This run series determines the strain along [11-20] under uniaxial stress at which the mean nearest-neighbour distance of AlBAsN (P-6m2) reaches 1.8786 Å, within 0.0006 Å. Each run is a PET-OMat-S+D3(BJ) calculation in UPET 0.3.1. Calculations are restricted to the settings -2, -1, 0, +1 and +2 %.

The search starts at 0 %. The result is 1.8763 Å. The current value is too low. It is known that stretching a crystal usually moves its atoms apart. The search therefore moves to +2 %, which gives 1.8790 Å. The target of 1.8786 Å is reached within the tolerance. The search stops after two runs.